## A search of crystals that contain platinum for a specified maximum zone-centre phonon frequency without LO shift

Which of 13 crystals that contain platinum has a maximum zone-centre phonon frequency without LO shift of 168.2 cm⁻¹, within 8.0 cm⁻¹? We calculated the maximum zone-centre phonon frequency without LO shift with r2SCAN in VASP, one candidate at a time. The known values of the mean atomic mass for the candidates are given in the following table.

| candidate | structure | mean atomic mass (u) |
|---|---|---|
| NbPtSi | Pnma | 105.36 |
| Rb2PtI6 | Fm-3m | 125.27 |
| PtGeTeS | R3m | 106.84 |
| AlPt2 | I4/mmm | 139.05 |
| GaFe2Pt | F-43m | 94.12 |
| PtSnS4 | P2/m | 73.67 |
| ScPtSb | half-Heusler | 120.60 |
| Cs2PtCl4 | P4/mmm | 86.10 |
| Al2Pt | P4/mmm | 83.01 |
| ZrPtGe | half-Heusler | 119.64 |
| MnPt2Sb | Heusler | 141.71 |
| PtSi2 | fluorite | 83.75 |
| HgPt3 | Cu3Au type | 196.46 |

For crystals that contain platinum, earlier results indicate that the maximum zone-centre phonon frequency without LO shift is mostly lower where the mean atomic mass is higher. The search made use of this relation.

1. The first candidate, Rb2PtI6, gives a maximum zone-centre phonon frequency without LO shift of 177.8 cm⁻¹.
2. To lower the result, we selected a crystal with a higher mean atomic mass: AlPt2, at 139.05 u. Its calculation yields 353.4 cm⁻¹.
3. The outcome for AlPt2 does not follow the rule of thumb, suggesting that the mean atomic mass accounts for only part of the variation. As the result exceeds the target, we turned to a crystal with a higher mean atomic mass, namely HgPt3 (196.46 u), which yields 168.9 cm⁻¹.

With the tolerance met, this crystal is identified as the one sought.